The volume per atom of MgGeAs2 (I-42d) as a function of pressure

Using r2SCAN in the unnamed plane-wave code, we search for the pressure at which MgGeAs2 (I-42d) has a volume per atom of 24.1 Å³, to within 0.1 Å³. Calculations are available only at 0, 1.5, 3 and 4.5 GPa.

The calculation at 3 GPa, the starting point, gives 23.6 Å³. The value so far is too low. Since pressure lowers the volume per atom, the next run used 0 GPa, which gave 24.7 Å³. A straight line through the last two runs reaches the target at about 1.6 GPa. The nearest available setting, 1.5 GPa, gives 24.1 Å³. The result meets the target of 24.1 Å³ within the tolerance, ending the search after three runs.